We look for an ionisation energy of 5.04 eV, within 0.03 eV, among 11 films that contain antimony. Each candidate is calculated in turn with LDA in VASP.

Here are the mean nearest-neighbour distances of all candidates, taken from earlier calculations.

| candidate | crystal structure | film | mean nearest-neighbour distance (Å) |
|---|---|---|---|
| GaInSbAs(11-20) | P3m1 | 6.4 Å | 2.537 |
| B3SbAsP(11-20) | P3m1 | 6.8 Å | 1.997 |
| AlGaSbAs(11-20) | R3m | 8.3 Å | 2.473 |
| ScNbCo2Sb2(11-20) | R3m | 4.2 Å | 2.340 |
| IrSbS(110) | Pmn2_1 | 12.1 Å | 2.397 |
| Ga4SbAsP2(11-20) | – | 8 Å, As at the surface | 2.387 |
| In3SbP2(110) | – | 12 Å, Sb at the surface | 2.540 |
| AlIn2Sb2As(010) | Imm2 | 13.2 Å | 2.605 |
| Al3Sb2As(010) | Imm2 | 19.0 Å | 2.517 |
| Al2InSb2As(100) | I-4m2 | 4.3 Å | 2.539 |
| Sb4Te5Se(110) | C2/m | 14.2 Å | 2.852 |

To choose among the candidates, we use what earlier results show for films that contain antimony: a larger mean nearest-neighbour distance mostly comes with a lower ionisation energy.

1. The search begins with GaInSbAs(11-20), whose ionisation energy is 5.10 eV.
2. Too high, so a larger mean nearest-neighbour distance is wanted next. AlIn2Sb2As(010), with 2.605 Å, gives 4.77 eV.
3. A linear estimate through the last two points gives a mean nearest-neighbour distance of about 2.549 Å. The remaining crystal closest to that is In3SbP2(110), at 2.540 Å. It comes out at 4.42 eV.
4. Against expectation, the result for In3SbP2(110) is further off. So more than the mean nearest-neighbour distance matters, and we keep searching. Since the value lies below the target, we take Al2InSb2As(100), whose mean nearest-neighbour distance is smaller at 2.539 Å. Its result is 5.04 eV.

The result is within the tolerance. This is the crystal we were searching for.